# Searching crystals that contain tantalum for a target formation energy

This search covers 12 crystals that contain tantalum. The goal is a formation energy of -0.440 eV/atom within 0.030 eV/atom, and candidates are calculated one after another using PET-OMat-S in UPET.

Previous calculations provide the mean nearest-neighbour distance for every candidate:

| candidate | mean nearest-neighbour distance (Å) |
|---|---|
| Ta2PtWSiGe3 (Pm) | 2.553 |
| TaAlMoC (P6_3mc) | 2.302 |
| TiTa2C3 (Cmcm) | 2.197 |
| GdTaP2Cl2 (R-3m) | 2.597 |
| Ta2Nb2Sb3As4P (Cm) | 2.673 |
| ZrTa3Si4 (Pmm2) | 2.670 |
| Ta2VC2 (R-3m) | 2.146 |
| TaGe2 (P6_222) | 2.679 |
| Ti2Ta3C5 (C2/m) | 2.194 |
| Ta4WC5 (Immm) | 2.222 |
| TaCo5 (C2/m) | 2.453 |
| TaW4Mo3 (Cmmm) | 2.741 |

In earlier results for crystals that contain tantalum, candidates with a larger mean nearest-neighbour distance mostly showed a higher formation energy. That trend guides the selection here.

The first candidate is TiTa2C3, and its formation energy comes out at -0.775 eV/atom. Too low. We move to a crystal with a larger mean nearest-neighbour distance, namely Ta2PtWSiGe3 (2.553 Å), which gives -0.017 eV/atom. A straight line through the last two results suggests a mean nearest-neighbour distance near 2.354 Å. TaAlMoC, at 2.302 Å, is the nearest remaining candidate and yields -0.378 eV/atom. The last two results, joined by a straight line, indicate a mean nearest-neighbour distance of about 2.259 Å. The next candidate is therefore Ta4WC5, whose mean nearest-neighbour distance of 2.222 Å is closest, and the calculation gives -0.452 eV/atom. That meets the requirement, and this crystal is the one the search was after. The search took four runs.